**Choice of the pressure for a wanted density in Si5Ge2Sn3 (R3m)**

For Si5Ge2Sn3 (R3m), a density of 4.31 g/cm³ is wanted, within 0.02 g/cm³. The pressure that gives it is found from PET-OMat-S calculations in UPET. The runs are limited to 0, 1.5, 3 and 6 GPa.

A first run at 6 GPa gives 4.61 g/cm³.

1.5 GPa is chosen next. The reason is that the current value is too high and pressure raises the density. The run at 1.5 GPa gives 4.32 g/cm³.

The target of 4.31 g/cm³ is therefore reached within the tolerance. The search stops here.